## Finding a crystal with a target minimum direct gap among crystals of three elements

Out of 11 crystals of three elements, which has a minimum direct gap of 0.9 eV, within 0.1 eV? I computed candidates one after another with rev-vdW-DF2 in VASP. Previous calculations provide the formation energy for each candidate, listed below.

```
candidate  structure  formation energy (eV/atom)
HgPb2I6         P3m1                      −0.790
PbIBr           P3m1                      −1.038
ZnPTe3           R-3                      −0.024
BiSCl           Pnma                      −0.804
CdPbBr4         P2/m                      −1.101
MgGeO2        Cmc2_1                      −1.910
In3Ag5O4          Cm                      −0.334
Ge2NF         Pmn2_1                      −0.708
W3MoS8         P-6m2                      −0.987
AlIn7Te8          Cm                      −0.294
Ga7InN8         Cmm2                      −0.275
```

Going by past results for crystals of three elements, those with a higher formation energy mostly show a smaller minimum direct gap, and the candidate is chosen accordingly.

1. The first candidate is HgPb2I6, with a minimum direct gap of 1.5 eV.
2. Too high. A higher formation energy should help, so In3Ag5O4 (−0.334 eV/atom) comes next and yields 0.5 eV.
3. A straight line through the last two results puts the target at a formation energy of about −0.516 eV/atom. Closest among those left is Ge2NF (−0.708 eV/atom), which gives 0.9 eV.

So this one matches 0.9 eV, and the search ends here.